Goal: a band gap of 1.131 eV (tolerance 0.100 eV) among 13 crystals that contain lead. Method: HSEsol in VASP, one candidate per run. The crystal structures were relaxed beforehand with r2SCAN. I list the candidates with their mean atomic mass, which was available before the search.

```json
[
  {"candidate": "Zr5CdPb3 (P6_3/mcm)", "mean atomic mass (u)": 132},
  {"candidate": "PbO2 (Pa-3)", "mean atomic mass (u)": 80},
  {"candidate": "PbTe (rock salt)", "mean atomic mass (u)": 167},
  {"candidate": "Ge3Pb (Cmcm)", "mean atomic mass (u)": 106},
  {"candidate": "PbTiO3 (P4mm)", "mean atomic mass (u)": 61},
  {"candidate": "Ge3Pb (P-4m2)", "mean atomic mass (u)": 106},
  {"candidate": "TiSnPb2O6 (Fm-3m)", "mean atomic mass (u)": 68},
  {"candidate": "Ge4PbTe2Se3 (R3m)", "mean atomic mass (u)": 99},
  {"candidate": "ZrTiFe2Pb2Bi2O12 (C2)", "mean atomic mass (u)": 64},
  {"candidate": "MgPb2SeS2 (I4/mmm)", "mean atomic mass (u)": 97},
  {"candidate": "CaZr2PbO6 (Cmmm)", "mean atomic mass (u)": 53},
  {"candidate": "HfTiPb2O6 (P4/mmm)", "mean atomic mass (u)": 74},
  {"candidate": "TlPbI3 (cubic perovskite)", "mean atomic mass (u)": 158}
]
```

I guide the choice by a trend seen in earlier results for crystals that contain lead: those with a higher mean atomic mass mostly have a smaller band gap. I started with TlPbI3 and obtained 1.843 eV. The result is above the target. Next came PbTe, with a higher mean atomic mass of 167 u, which gave 1.119 eV. This is the crystal the search was meant to find, and no further candidates need checking.